Selecting one of the crystals that contain nitrogen by its minimum direct gap

The search looks among 12 crystals that contain nitrogen for one with a minimum direct gap of 6.61 eV, to within 0.20 eV. Candidates are calculated one after the other with r2SCAN in GPAW. The crystal structures had been relaxed with rev-vdW-DF2 before these calculations. Already available for all candidates is the mean atomic mass, listed here:

```
candidate	structure	mean atomic mass (u)
B6SbN5	R32	21
B6AsN5	P-62m	17
CuBiNF	P3m1	76
BSbN2	P-3m1	40
BN	rock salt	12
InBN2	P-62m	38
Al3B5N8	Pmm2	15
B2AsN	P-6m2	28
B6PN5	P-62m	14
BN	zinc blende	12
B6PN5	R32	14
Ga2NCl	Pmn2_1	47
```

Earlier results for crystals that contain nitrogen show that those with a higher mean atomic mass mostly have a smaller minimum direct gap. This guides the choice of the next candidate.

First, B6AsN5 is calculated. Its minimum direct gap is 1.17 eV. Too low, so BN (rock salt) is tried next, with a lower mean atomic mass of 12 u. Its result is 6.49 eV. With this result the target is met, and the search among the crystals is complete.